Identifying a crystal with a prescribed band gap among crystals that contain oxygen

To find a crystal among 12 crystals that contain oxygen whose band gap equals 7.33 eV within 0.30 eV, we calculated the band gap candidate by candidate using G0W0@HSE06 in VASP. The crystal structures used in these calculations had been relaxed beforehand with HSE06. The table below gives the known mean atomic mass for every candidate.

| candidate | structure | mean atomic mass (u) |
|---|---|---|
| Al2O3 | R-3c | 20.4 |
| YCuSO | P4/nmm | 50.1 |
| NbTlO4 | P2/c | 60.2 |
| Ca2Ti2S3O3 | Fmm2 | 32.0 |
| NbAlO4 | C2/m | 30.6 |
| SiGeO4 | F-43m | 27.5 |
| Ta2O5 | C2/m | 63.1 |
| NbInO4 | P2/c | 45.3 |
| KTlO | C2/m | 86.5 |
| Zr2TiSiO8 | Cmm2 | 32.2 |
| Bi2O3 | P-3m1 | 93.2 |
| LiNbO3 | R3c | 29.6 |

Earlier results for crystals that contain oxygen show that those with a higher mean atomic mass mostly have a smaller band gap, and this trend guided the choice among the candidates. We began with NbTlO4, for which the calculation yields 3.97 eV. The value falls short of the target, and we therefore selected SiGeO4, whose mean atomic mass of 27.5 u is lower. Its calculation gives 8.54 eV. A straight line through the last two results puts the target at a mean atomic mass of about 36.2 u. Of the candidates left, Zr2TiSiO8 comes nearest, with 32.2 u. It gives 4.41 eV. A straight line through the last two results puts the target at a mean atomic mass of about 28.9 u. Of those left, LiNbO3 comes nearest (29.6 u), and it gives 5.69 eV. With the aim of reaching 7.33 eV, the search was guided by a rule that, together with the values computed so far, narrows the mean atomic mass of the wanted crystal to between 27.5 u and 29.6 u. Since no candidate left untried has a mean atomic mass in this window, the search stops at this point. In four runs, the nearest value was 8.54 eV, found for SiGeO4.